**Finding the biaxial strain in the (001) plane that gives AlGa2As3 (Imm2) a set minimum direct gap**

For AlGa2As3 (Imm2), the biaxial strain in the (001) plane that gives a minimum direct gap of 0.606 eV, within 0.020 eV, is sought with PBEsol calculations in VASP. Runs can be made at -2, -1, 0, +1 and +2 % and at no other settings.

The first run, at -1 %, gives 0.934 eV.

One run cannot tell which way lowers the value. A run at 0 % gives 0.892 eV.

Not far enough yet. Continuing to +1 % gives 0.754 eV.

The last two runs, joined by a straight line, point to about +2.1 %. +2 % is the closest available and gives 0.612 eV.

This is within tolerance of the target, 0.606 eV, and the search ends after four runs.